Tuning the minimum direct gap of Al2InSb3 (P3m1) through the strain along [0001] under uniaxial stress

Which strain along [0001] under uniaxial stress gives Al2InSb3 (P3m1) a minimum direct gap of 0.528 eV? We accept any result within 0.008 eV. To find out, we run PBE+D3 calculations in CP2K. Only the following settings can be chosen for a run: -0.5, 0, +0.5 and +1 %.

Our starting point is −0.5 %. There the calculation gives 0.618 eV. The first run sat at one end of the range of settings, and its result came out too high. That leaves settings on one side only. The next run, at 0 %, gives 0.582 eV. We are getting closer. To reach the target, we go further, to +0.5 %. This yields 0.543 eV. The direction was correct, but the step was too small. So we try +1 %. The result is 0.501 eV. We are left with two neighbouring settings, +0.5 % and +1 %. Their results enclose the target, 0.528 eV. Still, neither is close enough. The best we have is +0.5 %, which gives 0.543 eV. A linear estimate puts the target at about +0.68 %.